Using PET-OMat-S in UPET 0.3.1, I search for the biaxial strain in the (100) plane that gives Si2As2O (Cmc2_1) a volume per atom of 20.66 Å³, with a tolerance of 0.04 Å³. The workflow only runs at a fixed set of settings, so I can choose among -2.25, -1.5, -0.75 and 0 % and no other values.

My first run is at -2.25 % and gives 20.08 Å³. The value so far is too low. Since stretching a crystal usually gives it more volume, I moved to -0.75 %, which gave 20.64 Å³. This meets the target: -0.75 % gives 20.64 Å³. I needed two runs.